The question is which of 15 crystals of two elements reaches a minimum direct gap of 0.70 eV, with a tolerance of 0.10 eV. WC calculations in Elk test one candidate at a time. Before these calculations, all structures had been relaxed with PBE.

The known mean atomic masses of the candidates are listed below.

```
candidate	mean atomic mass (u)
GaP (zinc blende)	50.35
GeO2 (P4_2/mnm)	34.88
OsSi (P2_13)	109.16
Si3Ge (P3m1)	39.22
ZrO2 (rutile)	41.07
WO3 (ReO3 type)	57.96
SiO2 (P4_2/mnm)	20.03
AlN (wurtzite)	20.49
TiO2 (P4_2/nmc)	26.62
AlP (zinc blende)	28.98
AlP (wurtzite)	28.98
NbN (I4_1md)	53.46
AgBr (rock salt)	93.89
CdTe (zinc blende)	120.00
GaN (zinc blende)	41.87
```

Earlier results for crystals of two elements link mean atomic mass and minimum direct gap: where the mean atomic mass is higher, the minimum direct gap is mostly smaller. This rule guides the search.

The first calculation, for GaN, gives 1.48 eV. Too high, so the search moves to a higher mean atomic mass. NbN, at 53.46 u, gives 0.65 eV. NbN meets the target with 0.65 eV, after two runs.